The aim was to find, among 10 crystals of three elements, a crystal with a longitudinal speed of sound of 7.06 km/s within 0.20 km/s. Calculations used PET-MAD-S 1.6 in UPET, one candidate after another.

The mean atomic mass of each candidate is known and given in the table.

```
candidate  structure  mean atomic mass (u)
Al2InSb3        P3m1                 89.01
ZrNb3Si4          Pm                 60.29
Cs3Br2Cl       P-6m2                 99.00
NbMo3N4         P2/m                 54.60
TiRu2W        P4/mmm                108.46
Hf4SeS7          R3m                 84.78
Ga2InP3         P3m1                 57.86
ScAlN2          R-3m                 24.99
Hf3AlC          Cmcm                114.89
GePb2C            Cm                124.76
```

For crystals of three elements, earlier results show that the longitudinal speed of sound is mostly lower where the mean atomic mass is higher. The search made use of this.

The first calculation, for GePb2C, gives 3.36 km/s. The value is too low. The next candidate, Al2InSb3, has a lower mean atomic mass of 89.01 u and gives 4.10 km/s. The result falls short of the target. NbMo3N4, with its lower mean atomic mass of 54.60 u, gives 7.64 km/s. A straight line through the last two results puts the target at a mean atomic mass of about 60.24 u. Of the remaining candidates, ZrNb3Si4 comes nearest (60.29 u). It gives 7.10 km/s. Its value matches 7.06 km/s within the tolerance, so this crystal is the one we looked for.